This section describes a search for the pressure at which the calculated lattice parameter a of NbMoN2 (P3m1) equals 3.0096 Å within 0.0040 Å. All runs used PBEsol as implemented in Quantum ESPRESSO. Runs are available at 0, 4, 8 and 12 GPa and at no other settings.

We began at 0 GPa, which yields 3.0905 Å.
Given that pressure usually shortens the lattice parameters, and that the value found so far is too high, the search continues at 8 GPa. The result there is 3.0368 Å.
From the last two runs, a linear estimate puts the target at approximately 12.1 GPa. At 12 GPa, the closest available setting, the value is 3.0118 Å.
This meets the target within the tolerance, and the search is therefore complete.